Among 13 crystals that contain mercury, one with a band gap of 2.44 eV, within 0.10 eV, is sought. Each candidate gets its own LDA calculation in ABINIT 10.8.3.

Known mean nearest-neighbour distance of the candidates, taken from earlier calculations:

| candidate | mean nearest-neighbour distance (Å) |
|---|---|
| Ba2SrHg3 (P-3m1) | 3.393 |
| Cd2HgTeS2 (P3m1) | 2.538 |
| SrHg (CsCl type) | 3.335 |
| BaHgO2 (R-3m) | 2.114 |
| Zn2HgS3 (P3m1) | 2.322 |
| SrHgO2 (R-3m) | 2.070 |
| Be2HgS3 (P3m1) | 2.126 |
| Cd2HgS3 (P3m1) | 2.498 |
| HgPbO2 (R-3m) | 2.085 |
| BaSr2Hg3 (P-3m1) | 3.329 |
| Mg2HgS3 (P3m1) | 2.439 |
| BaHg (CsCl type) | 3.483 |
| HgCdSe2 (R3m) | 2.610 |

For crystals that contain mercury, earlier calculations found a smaller band gap mostly where the mean nearest-neighbour distance is larger. The next candidate is picked on that basis. The search begins with SrHg, whose band gap is 0.00 eV. To raise the result, the next crystal has a smaller mean nearest-neighbour distance: SrHgO2, at 2.070 Å. Its calculation gives 2.51 eV. The search ends here, with this crystal as the answer.